For MgZn2SeS2 (P3m1), the aim is an in-plane stress of -4.38 GPa, within 0.40 GPa, and the quantity to be varied is the biaxial strain in the (0001) plane. The calculations were carried out at the LAK level in VASP. Calculations are, however, available only at -3, -1.5, +1.5 and +3 %, so the answer must be drawn from these settings alone.

At +1.5 %, the calculation yields 1.94 GPa. -3 % is the setting taken next. The reasoning is straightforward: the value is at present too high, and more stretching needs more tensile stress. At -3 % the calculation gives -4.58 GPa.

The target of -4.38 GPa is thereby met to within the tolerance, and the search stops here. An interpolation between the calculated points puts the exact value of -4.38 GPa at roughly -2.86 %.